## A search among films with (100) faces for a given ionisation energy

An ionisation energy of 8.010 eV, within 0.100 eV, is to be found among 12 films with (100) faces. Calculations with r2SCAN in GPAW are carried out for one candidate at a time.

The band gap of each candidate is known from earlier calculations and is listed in the table below.

| candidate | crystal structure | film | band gap (eV) |
|---|---|---|---|
| Mg2SeS(100) | Pmmn | 3.8 Å | 2.531 |
| InHO2(100) | Pmn2_1 | 5.0 Å | 1.948 |
| B2Te5(100) | I4/m | 11.5 Å | 0.794 |
| GeSn(100) | Pmna | 4.3 Å, H-capped | 1.753 |
| Cd3TeSeS(100) | Imm2 | 4.4 Å | 1.989 |
| Ga3Sb2As(100) | I-4m2 | 8.5 Å | 0.726 |
| Ag3PS4(100) | Pmn2_1 | 11.3 Å | 2.141 |
| HfSnO4(100) | P2_1/m | 11.3 Å | 2.702 |
| SiGe4(100) | C2/m | 17.2 Å, H-capped | 1.011 |
| PdP2(100) | C2/c | 5.9 Å | 0.201 |
| AlIn2Sb3(100) | I-4m2 | 6.9 Å | 0.357 |
| TiO2(100) | rutile | 9.2 Å | 2.802 |

For films with (100) faces, a larger band gap has mostly been found to go with a higher ionisation energy in earlier results, and the choice of the next candidate is guided accordingly.

A value of 5.056 eV results for GeSn(100), the first candidate. This result is too low, so a crystal with a larger band gap is taken next: TiO2(100), with a band gap of 2.802 eV. It gives 8.027 eV. This crystal is therefore the one that was sought, and the search ends.